A maximum zone-centre phonon frequency without LO shift of 166 cm⁻¹, within 30 cm⁻¹, is sought among 14 crystals of three elements, calculating the candidates one by one with PBEsol in the unnamed code.

For each candidate the mean nearest-neighbour distance is known from earlier calculations and appears in the following table.

```
candidate	mean nearest-neighbour distance (Å)
Na4HgP2 (R-3m)	2.681
SrCu2O2 (I4_1/amd)	1.946
VWC2 (Pmm2)	2.135
Ta2NbRu3 (P4/mmm)	2.684
Cd3HgTe4 (P3m1)	2.811
AlAuSe2 (I-42d)	2.454
HfGeO4 (Cmmm)	1.938
ZrPtGe2 (P4/nmm)	2.691
YScO3 (R3c)	2.089
LiIn2Ge (Heusler)	3.029
In4CuAg (Cmme)	2.786
Zr3HfN4 (Pm-3m)	2.270
AuPtSn8 (C222)	2.799
Hf2CN4 (P-3m1)	1.714
```

The choice is guided by earlier results for crystals of three elements, in which the maximum zone-centre phonon frequency without LO shift is mostly lower where the mean nearest-neighbour distance is larger. The search starts with ZrPtGe2, which gives 229 cm⁻¹. Too high. Moving to a larger mean nearest-neighbour distance, the next candidate is In4CuAg (2.786 Å), which gives 215 cm⁻¹. Since the result is too high, AuPtSn8 is taken next, with its larger mean nearest-neighbour distance of 2.799 Å. It gives 151 cm⁻¹. The crystal sought is thus found, its value meeting the target of 166 cm⁻¹ within the tolerance.